For LaAl2BiO6 (R32), the biaxial strain in the (0001) plane is sought that yields a band gap of 2.384 eV, with a tolerance of 0.009 eV. Answers are obtained from PBEsol calculations carried out with CP2K 2026.2. The geometries used here were obtained from an earlier relaxation with r2SCAN. Calculations could be carried out only at -1, 0, +1 and +2 %.

A first calculation is made at 0 %, giving 2.504 eV. The first value is above the target, and a single point cannot show the trend. A run at -1 % therefore follows, giving 2.554 eV. A linear estimate based on the last two runs places the target near +2.4 %. The closest available setting is +2 %, which yields 2.382 eV. With this result inside the tolerance, the search is complete after three runs in total.